The aim is to find the share of Ag replaced by Sb at which the density of Ag (fcc) comes to 9.4 g/cm³, within 0.1 g/cm³, using PET-OMat-S calculations in UPET 0.3.1. The accessible settings are limited to 0, 25, 50, 75 and 100 %, and no intermediate values can be run.

The first run, at 75 %, gives 7.7 g/cm³. The result lies below the target, but one run cannot tell which way to move. At 50 %, the second run gives 8.3 g/cm³. Drawing a straight line through the last two results points to about 4 %. At 0 %, the nearest setting available, the result is 10.0 g/cm³. The last two runs, joined by a straight line, put the target near 18 %. 25 % is the closest available setting and gives 9.4 g/cm³. Here the result falls within the tolerance, which concludes the search.